Which of 10 crystals that contain arsenic has a shear modulus of 19.77 GPa, within 0.90 GPa? The shear modulus is calculated with PBEsol+D3(BJ) in VASP, one candidate at a time. Earlier calculations give the volume per atom of each candidate:

| candidate | volume per atom (Å³) |
|---|---|
| In4SbAs3 (P-43m) | 28.876 |
| Al4AsP3 (P-43m) | 20.543 |
| Al4SbAs3 (P-43m) | 23.767 |
| Ga4SbAs3 (P-43m) | 23.364 |
| GaAs (zinc blende) | 22.016 |
| Al4As3P (Amm2) | 21.709 |
| Sr3BiAs (Pm-3m) | 37.318 |
| Al4As3P (P-43m) | 21.702 |
| MgGeAsP (I2_12_12_1) | 22.658 |
| TlAs (zinc blende) | 29.292 |

For crystals that contain arsenic, earlier results link a larger volume per atom to a lower shear modulus in most cases. Candidates are chosen with this in mind.

Run 1: In4SbAs3, with a shear modulus of 23.30 GPa. Too high. A crystal with a larger volume per atom is chosen, TlAs (29.292 Å³), and gives 19.88 GPa. This crystal is the one sought, and the search stops after two runs.